## Which biaxial strain in the (0001) plane gives GeSb4Te7 (P-3m1) the minimum direct gap I want

To find the biaxial strain in the (0001) plane at which the minimum direct gap of GeSb4Te7 (P-3m1) comes to 0.480 eV, give or take 0.006 eV, I did a series of GLLB-SC runs in GPAW. Structure relaxation was done earlier with rVV10, and I kept those structures here. The only settings available for runs are -2.4, -1.6, -0.8 and 0 %.

Starting at 0 %, I get 0.388 eV. The next run uses -1.6 % and gives 0.481 eV. I chose it because the first run, made at the extreme setting, gave a result that was too low, so only settings on one side were left. The target of 0.480 eV is met within the tolerance, and the search stops.